Search over strain along [001] under uniaxial stress for a target volume per atom of Ba2TiVO6 (P4/mmm)

Runs with r2SCAN in VASP were carried out on Ba2TiVO6 (P4/mmm) to find the strain along [001] under uniaxial stress that gives a volume per atom of 12.60 Å³, within 0.01 Å³. Only the settings 0, +1, +2 and +3 % are available for the runs.

A first run was made at +1 %, giving 12.55 Å³. It is known that stretching a crystal usually gives it more volume. As the current value is too low, +3 % is chosen for the next run, and a value of 12.66 Å³ is obtained.

The linear estimate based on the last two runs is about +1.9 %. Since +2 % is the nearest available setting, it was chosen, giving 12.60 Å³. As the target is reached within the tolerance, the search is stopped. Three runs were made in all.